The minimum direct gap of GeSnTeS (R3m) is to reach 0.410 eV, within 0.006 eV, by choice of the shear strain between [1-100] and [0001]. Runs use optB88-vdW in SIESTA 5.4.2. The crystal structures had been relaxed with r2SCAN+rVV10 before these calculations. The settings open to calculation are 0, +1.12, +2.25 and +3.38 %, and no others.

The search starts at +3.38 %, with a result of 0.366 eV.
Run one, at the limit of the range, gave too low a value, which leaves the settings on one side. Of these, +1.12 % is next and yields 0.445 eV.
The last two runs, joined by a straight line, put the target at about +2.1 %. The run at +2.25 %, nearest available, gives 0.406 eV.
This is within the tolerance. The search is complete after three runs.